For SnO2 (rutile), the question is which biaxial strain in the (110) plane gives a volume per atom of 12.74 Å³ within 0.04 Å³. Each run is a PBEsol+D3 calculation in GPAW 26.7.0. Calculations are available only at 0, +1.2, +2.4 and +3.6 %.

The first run, at 0 %, gives 12.01 Å³. So far the value is too low. It is known that stretching a crystal usually gives it more volume. Accordingly +2.4 % is tried next and yields 12.48 Å³. Drawing a straight line through the last two runs puts the target near +3.7 %. The closest available setting is +3.6 %, which gives 12.72 Å³. This is within the tolerance of the target, and the search ends after three runs.

Below is a list of all runs, in the order in which they were made.

<table>
<tr><th>strain (%)</th><th>volume per atom (Å³)</th></tr>
<tr><td>0</td><td>12.01</td></tr>
<tr><td>2.4</td><td>12.48</td></tr>
<tr><td>3.6</td><td>12.72</td></tr>
</table>